## Finding a crystal with a target maximum zone-centre phonon frequency without LO shift among crystals that contain arsenic

Which of 9 crystals that contain arsenic has a maximum zone-centre phonon frequency without LO shift of 427 cm⁻¹, within 10 cm⁻¹? We calculate the maximum zone-centre phonon frequency without LO shift one candidate at a time with PET-OMAD-S in UPET 0.3.1.

Below is the volume per atom of each candidate, as obtained in earlier calculations.

```
candidate	volume per atom (Å³)
Al2AsP (Pmn2_1)	21.62
Al3AsPN (P3m1)	17.52
Ga4In3As7 (R3m)	25.11
AlGa2As2P (Imm2)	21.88
Ga7BAs8 (Pm)	21.33
B2SbAs (R3m)	15.70
Ti2AlPt2As (Pmn2_1)	15.41
Sr6BiAsN2 (Fm-3m)	26.64
Al4Ga2As5N (P3m1)	20.82
```

In earlier results for crystals that contain arsenic, the volume per atom and the maximum zone-centre phonon frequency without LO shift mostly moved in opposite directions, with a larger volume per atom matching a lower maximum zone-centre phonon frequency without LO shift. This informs which candidate comes next. The first candidate is Al3AsPN, and its maximum zone-centre phonon frequency without LO shift comes out as 658 cm⁻¹. This is too high, so the next candidate has a larger volume per atom: AlGa2As2P, with 21.88 Å³. It gives 412 cm⁻¹. Linear estimate from the last two results: a volume per atom of about 21.61 Å³. The nearest remaining candidate, Al2AsP at 21.62 Å³, gives 423 cm⁻¹. That meets the target of 427 cm⁻¹ within the tolerance. The search ends here, after three runs.